Let us find the pressure at which TaCoRhRu (Pmmm) reaches a Fermi velocity of 3.81 ×10⁵ m/s, to within 0.01 ×10⁵ m/s. We try settings one at a time, calculating each with GPAW 26.7.0 at the PBE level. Keep in mind that results can be obtained for 0, 2.5, 5 and 7.5 GPa only, so those are the settings we can check.

The first run, at 0 GPa, gives 3.67 ×10⁵ m/s.

We began at one end of the range and got a value below the target. The search can only continue in one direction now. Trying 5 GPa gives 3.76 ×10⁵ m/s.

Using a linear estimate through the last two points gives about 7.8 GPa. The nearest setting is 7.5 GPa, and there the value is 3.80 ×10⁵ m/s.

That is within the tolerance of the target, so no further runs are needed.